Finding the strain along [1-100] under uniaxial stress that gives Tc (hcp) a chosen Fermi velocity

We want to find the strain along [1-100] under uniaxial stress at which Tc (hcp) has a Fermi velocity of 5.06 ×10⁵ m/s, give or take 0.02 ×10⁵ m/s. To do so, we run calculations with PBEsol in Quantum ESPRESSO 7.5. It helps to keep in mind that the calculations cover just -1.2, 0, +1.2 and +2.4 %, and nothing beyond these settings.

The search opens at +2.4 %, with a result of 4.91 ×10⁵ m/s.

The first run already used a setting at one end of the available range, and its result came out too low. That leaves only settings on one side to try, so the next run uses 0 %. It gives 5.16 ×10⁵ m/s.

A straight line through the last two runs reaches the target at about +1.0 %. The nearest available setting is +1.2 %, which gives 5.05 ×10⁵ m/s.

That result lies within the tolerance, and the search ends here, after three runs.